Screening crystals of three elements for a target Young's modulus

The 10 crystals of three elements are searched for a Young's modulus of 49.5 GPa, within 3.0 GPa, by calculating one candidate at a time with PBEsol in SIESTA.

For each candidate, the mean nearest-neighbour distance from earlier calculations is as follows.

```
candidate        mean nearest-neighbour distance (Å)
LiNbO3 (R-3)                                    1.94
CdCN2 (R-3m)                                    1.53
Zn4TeS3 (P3m1)                                  2.37
GaInSb2 (P3m1)                                  2.71
B4P3N (P-43m)                                   1.79
AlInBi2 (R3m)                                   2.80
SrNiF6 (R-3m)                                   1.89
Li4BrCl3 (R-3m)                                 2.58
Li3BiO4 (I-42m)                                 1.99
AgInTe2 (P-4m2)                                 2.78
```

The choice is guided by earlier results for crystals of three elements: where the mean nearest-neighbour distance is larger, the Young's modulus is mostly lower.

The search starts with B4P3N, whose Young's modulus comes out as 413.1 GPa. To bring the value down, AlInBi2 with a larger mean nearest-neighbour distance (2.80 Å) is calculated next: 47.4 GPa. This crystal meets the target 49.5 GPa within the tolerance and ends the search after two runs.